We search 10 crystals that contain tin for a density of 3.85 g/cm³, allowing a deviation of 0.06 g/cm³. The calculations, one candidate at a time, use r2SCAN+rVV10 in VASP. The following table shows the known mean atomic mass of all candidates.

```
candidate   structure  mean atomic mass (u)
Sn2SeS3          P3m1                    69
MgGe3Sn2O6       Pmm2                    48
PtSnS4           P2/m                    74
BeSnAs2         I-42d                    69
Si4Ge2SnC3       Imm2                    41
GeSnSe2            Pm                    87
Sn4Se3S          Pmm2                    93
Si3SnO6           R-3                    30
SnPbCl4          R-3m                    78
SiSnC2          P-4m2                    43
```

Earlier results for crystals that contain tin show that those with a higher mean atomic mass mostly have a higher density, and we use this to guide the choice of candidates. We start with Sn2SeS3, whose density comes out as 4.78 g/cm³. The result lies above the target. Following the rule of thumb, we pick a crystal whose mean atomic mass is lower, namely Si4Ge2SnC3 (41 u), and obtain 4.28 g/cm³. Since we are above the target, the next candidate should have a lower mean atomic mass. We choose Si3SnO6, whose mean atomic mass is 30 u, and get 3.89 g/cm³. This crystal is therefore the one we were looking for, and the search ends here.